Finding a crystal with a wanted change in volume per atom among lead-doped crystals

The question is which of 9 lead-doped crystals reaches a change in volume per atom of 4.2 %, with a tolerance of 0.1 %. PBE calculations in VASP 6.6.1 test one candidate at a time. The following values of distance to the site's neighbours for the candidates come from earlier calculations.

```
candidate	crystal structure	defect	mean distance to neighbours (Å)
AlGaIn3Sb5	Cm	Pb-doped, cell of 30 atoms	2.9784
In2S3	R-3c	Pb-doped, cell of 30 atoms	2.8267
Ga2InBP4	P3m1	Pb-doped, cell of 32 atoms	2.5971
AlSb	Cmc2_1	Pb-doped, +1.2% biaxial strain in the (11-20) plane, cell of 32 atoms	2.9907
ScAl3N4	Pmm2	Pb-doped, cell of 32 atoms	2.2763
Ta2Al5Ag	P4/mmm	Pb-doped, cell of 32 atoms	2.9215
Ga2In3As2P3	R3m	Pb-doped, cell of 30 atoms	2.7195
Zr2TiN3	P2/m	Pb-doped, cell of 24 atoms	2.5004
SiSnC2	R3m	Pb-doped, cell of 28 atoms	2.3051
```

Earlier results for lead-doped crystals show that those with a larger distance to the site's neighbours mostly have a smaller change in volume per atom, and this guides the choice. The first calculation, for Pb-doped AlGaIn3Sb5, gives 1.3 %. That lies below the target. Choosing a smaller distance to the site's neighbours leads to Pb-doped SiSnC2, at 2.3051 Å, which gives 3.7 %. Too low, so the search moves to a smaller distance to the site's neighbours. Pb-doped ScAl3N4, at 2.2763 Å, gives 4.2 %. Its result matches the target of 4.2 % within the tolerance, and the search stops after three runs.